**YTaS6 (Pm): the share of S replaced by Se that gives a wanted density**

We searched for the share of S replaced by Se that brings the density of YTaS6 (Pm) to 6.29 g/cm³ within 0.10 g/cm³, using r2SCAN+D3(BJ) in VASP. Runs are available only at 0, 33.3, 50, 83.3 and 100 %.

The first run, at 0 %, gives 4.65 g/cm³. Since the first run was already at an end of the range and came out too low, all remaining settings lie on one side. 50 % is next and gives 5.68 g/cm³. A straight line through the last two runs reaches the target near 80 %. The nearest available setting, 83.3 %, gives 6.22 g/cm³. That matches 6.29 g/cm³ within tolerance, so the search stops here, after three runs.